Finding the biaxial strain in the (001) plane at which the in-plane stress of Ti4Ni3PtSi4 (Pm) is -7.49 GPa, within 1.00 GPa, took several PBEsol calculations in the unnamed plane-wave code, which I describe below. Runs are possible only at -2.4, -1.2, +1.2 and +2.4 %, so that is the set of settings to choose from.

To begin with I tried +2.4 %, which gave 7.65 GPa. The value so far was too high, and since more stretching needs more tensile stress, the next setting had to lie on the side that corrects this. I chose +1.2 %, which gave 4.02 GPa. A straight line through the last two runs reaches the target at about -2.6 %, and the nearest setting available is -2.4 %, which gave -9.28 GPa. I then tried -1.2 %, between -2.4 % and +1.2 %, since the target lies between the results at those two settings. The result was -4.43 GPa. No setting reached the target in the end. -2.4 % and -1.2 % are neighbours among the available settings, and -7.49 GPa lies between their results, yet neither result falls within the tolerance. The closer of the two is -2.4 %, with -9.28 GPa, and a straight line between them reaches the target at about -2.0 %.